The task is to pick out, from 12 crystals of four elements, a crystal whose effective hole mass is 1.03 mₑ within 0.04 mₑ. Candidates are run one after another with PBE in VASP 6.6.1. From previous calculations, the minimum direct gap of each candidate is as follows.

```
candidate            minimum direct gap (eV)
Y2Sc2Al3N7 (R-3m)                        1.3
NaLiNb2S6 (R3)                           1.1
Cs2Sn2I3Cl3 (P-4m2)                      0.8
BaZnPF (P4/nmm)                          0.4
Ca2NbBiO6 (I4/m)                         2.1
Zn3Cd4Te6Se (R3m)                        0.5
LuYSc2O6 (R32)                           3.5
Mg2SiSn2O8 (C2/m)                        2.4
Mg2Cd3Te4Se (R3m)                        0.6
Al5InSb5As (Cm)                          0.5
LuTaPb2O6 (R3)                           1.8
MgZnSeS (Pmm2)                           2.0
```

Earlier results for crystals of four elements show that those with a larger minimum direct gap mostly have a larger effective hole mass. Used this to choose the next candidate. Started with Cs2Sn2I3Cl3. Its effective hole mass comes out at 0.09 mₑ. Result below target. Next candidate Mg2SiSn2O8, whose minimum direct gap of 2.4 eV is larger. It gives 2.29 mₑ. The last two results, joined by a straight line, meet the target at a minimum direct gap of about 1.5 eV. Of the remaining crystals, Y2Sc2Al3N7 (1.3 eV) is closest. It gives 0.41 mₑ. A straight line through the last two results puts the target at a minimum direct gap of about 1.7 eV. Nearest of those left is LuTaPb2O6, at 1.8 eV, and it gives 1.12 mₑ. Search finished after four runs with no match. On the present results and the search rule, the minimum direct gap wanted lies between 1.3 eV and 1.8 eV. The untried candidates all fall outside that range. Of those calculated, LuTaPb2O6 came closest, at 1.12 mₑ.